Using WC in FLEUR, we vary the pressure for CsAu (CsCl type) until its minimum direct gap comes to 0.479 eV, within 0.050 eV. Structure relaxation had been done separately, with PBEsol. Keep in mind that runs can be done only at 0, 2, 4 and 8 GPa.

We start at 0 GPa and obtain 1.362 eV.

Starting from an extreme setting gave a value that is too high. That leaves settings on one side only, and the next run, with 4 GPa, gives 0.805 eV.

A linear estimate from the last two runs puts the target near 6.3 GPa. We run at 8 GPa, the closest setting available, and get 0.453 eV.

That is close enough to the target of 0.479 eV, and the search stops.